**Locating the biaxial strain in the (001) plane at which WO3 (ReO3 type) reaches the wanted volume per atom**

At which biaxial strain in the (001) plane does the volume per atom of WO3 (ReO3 type) come to 14.21 Å³, within 0.03 Å³? We answer this with PBEsol runs in Quantum ESPRESSO 7.5. The setup allows runs at 0, +0.8, +1.6 and +2.4 % and at no other settings.

First run at 0 %: 13.80 Å³.

We know that stretching a crystal usually gives it more volume. With the value too low, the next setting is +1.6 %, and it returns 14.22 Å³.

That is within the tolerance. The search takes two runs in total.

For exactly 14.21 Å³, interpolation between runs suggests about +1.562 %.